Which strain along [001] under uniaxial stress gives GeO2 (rutile) a transverse strain of -0.255 %? We accept results within 0.050 %. The calculations use VASP with PBEsol. The available settings are -1.5, -0.75, +0.75 and +1.5 %. Runs at any other setting are not possible.

The first run, at +1.5 %, gives -0.530 %. So far the result is too low. Because a crystal that is stretched in one direction usually shrinks across it, the next setting is +0.75 %. It gives -0.268 %. The result lies within the tolerance of the target value. We stop.